## Search among crystals that contain titanium for a specified Young's modulus

This section describes a search among 11 crystals that contain titanium for a Young's modulus of 225 GPa (tolerance 5 GPa). Candidates were calculated sequentially with PBEsol in the unnamed plane-wave code. Earlier calculations provide the mean nearest-neighbour distance for every candidate. These values are collected in the following table.

| candidate | structure | mean nearest-neighbour distance (Å) |
|---|---|---|
| TiNbSiGe | Cmm2 | 2.56 |
| Ba2SrTi3O9 | P-3m1 | 2.13 |
| HfTi3N2 | Amm2 | 2.09 |
| Ti2CuW | P4/mmm | 2.68 |
| TiAlNiRu | P4mm | 2.55 |
| Ti2ZnSn | Pmmm | 2.76 |
| Ti3Al2Mo3 | R32 | 2.55 |
| TiTaW2 | Cmm2 | 2.72 |
| Ti3In3Ir2 | P-62m | 2.73 |
| Ti2Ni3S2 | R-3m | 2.29 |
| TiP | rock salt | 2.46 |

Among crystals that contain titanium, a larger mean nearest-neighbour distance has in earlier results mostly gone with a lower Young's modulus. The selection of candidates was guided accordingly. Starting with Ti2ZnSn, the calculated Young's modulus is 158 GPa. As the result falls short of the target, we turned to TiP, whose mean nearest-neighbour distance is smaller (2.46 Å). The calculated value is 222 GPa. This crystal is therefore the one sought, and the search ends here.